## Finding the share of Cu replaced by Fe at which Cu2AgSn (P2_1/m) reaches a set lattice parameter a

The task is to find the share of Cu replaced by Fe at which Cu2AgSn (P2_1/m) has a lattice parameter a of 4.8349 Å, within 0.0020 Å. The runs use LDA in the unnamed code. Runs can be done only at 0, 6.25, 12.5 and 25 %.

Starting at 25 %, the result is 4.7723 Å.

Result of the first run: too low, at an extreme setting. That leaves the settings on one side only. Next: 6.25 %, which gives 4.8360 Å.

Since this lies within the tolerance of the target value, no further runs are needed.